## Which of the crystals of three elements has the wanted shear modulus?

The goal is a shear modulus of 20.08 GPa, within 5.00 GPa. The candidates are 14 crystals of three elements. We calculate them one after the other with PET-OMat-S, using UPET 0.3.1.

For each candidate, the mean nearest-neighbour distance is known from earlier work. Here are the values.

| candidate | mean nearest-neighbour distance (Å) |
|---|---|
| NiIrRu (P3m1) | 2.604 |
| CrFeC2 (P-6m2) | 1.920 |
| Ni3RuSi4 (Pm) | 2.323 |
| InCoNi (P6_3/mmc) | 2.530 |
| Fe3Ge2Pb (P6/mmm) | 2.517 |
| AlAgTe2 (P-3m1) | 2.898 |
| Zr5C2N3 (C2/m) | 2.304 |
| Fe2PtRu (P4/mmm) | 2.632 |
| MnFeCo (P3m1) | 2.425 |
| Ni2AgRh (P3m1) | 2.535 |
| CrTeO6 (P4mm) | 1.784 |
| In4SbAs3 (Pmm2) | 2.705 |
| In6Sb5As (P-4m2) | 2.831 |
| TiMoN2 (P312) | 2.153 |

Earlier results for crystals of three elements show a pattern. Those with a larger mean nearest-neighbour distance mostly have a lower shear modulus. This guides our choice. First we calculate Fe2PtRu. Its shear modulus is 92.82 GPa. Too high. We move to a larger mean nearest-neighbour distance and choose AlAgTe2, whose mean nearest-neighbour distance is 2.898 Å. The result is 6.51 GPa. A straight line through the last two results puts the target at a mean nearest-neighbour distance of about 2.856 Å. Of the crystals left, In6Sb5As comes nearest, with 2.831 Å. It gives 18.14 GPa. The search ends here, after three runs. This is the crystal we looked for.